Question: at which biaxial strain in its plane does the film height of InSiTe3 (single layer) reach 3.76 Å, within 0.01 Å? We answer it with calculations using HSE06 in VASP 6.6.1. The available settings are -3, -1.5, 0, +1.5 and +3 %. There are no runs at any other setting.

The first calculation, at -1.5 %, yields 3.81 Å.

That is too high, and one run does not tell us which way to go. So a second run at +1.5 %: it gives 3.72 Å.

A linear estimate from the last two runs gives about +0.2 %. The closest available setting is 0 %, and it gives 3.76 Å.

That meets the target of 3.76 Å within the tolerance, which ends the search.

All runs so far, in the sequence in which they were made, are collected below.

```
strain (%)	height (Å)
-1.5	3.81
1.5	3.72
0	3.76
```